The target is a longitudinal speed of sound of 3.87 km/s, within 0.10 km/s. The candidates are 14 crystals of three elements. They are calculated one after the other with PBEsol in the unnamed plane-wave code.

We start from earlier calculations of the volume per atom. The table gives it for every candidate.

<table>
<tr><th>candidate</th><th>structure</th><th>volume per atom (Å³)</th></tr>
<tr><td>ThV2H2</td><td>P6/mmm</td><td>12.3</td></tr>
<tr><td>In4SeS3</td><td>Pm-3m</td><td>22.6</td></tr>
<tr><td>In7Au4Sb</td><td>P-43m</td><td>23.7</td></tr>
<tr><td>AgSbSe</td><td>Pnma</td><td>28.5</td></tr>
<tr><td>Y3AlN4</td><td>Pm</td><td>15.4</td></tr>
<tr><td>HfZn3Ga3</td><td>R-3m</td><td>17.4</td></tr>
<tr><td>TiPtMo2</td><td>P4_2/mmc</td><td>15.3</td></tr>
<tr><td>YSc4N5</td><td>I4/mmm</td><td>11.8</td></tr>
<tr><td>WGeC2</td><td>P-4m2</td><td>12.7</td></tr>
<tr><td>Cd2SbCl</td><td>R3m</td><td>32.3</td></tr>
<tr><td>TaNbMo4</td><td>Cmmm</td><td>16.0</td></tr>
<tr><td>In2CdS4</td><td>spinel</td><td>22.8</td></tr>
<tr><td>Zn3Te2Se</td><td>P3m1</td><td>26.0</td></tr>
<tr><td>TaNbPd2</td><td>Pmma</td><td>16.2</td></tr>
</table>

Earlier work on crystals of three elements links volume per atom to longitudinal speed of sound. A larger volume per atom mostly comes with a lower longitudinal speed of sound. The choice of candidates follows this. WGeC2 is calculated first and gives 5.58 km/s. Since the result is too high, the next choice is TaNbPd2, with a larger volume per atom of 16.2 Å³. The calculation gives 4.80 km/s. A linear estimate from the last two results points to a volume per atom of about 20.4 Å³. The closest candidate left is In4SeS3, with 22.6 Å³. Its result is 3.80 km/s. The result matches the target within the tolerance. The search ends with this crystal after three runs.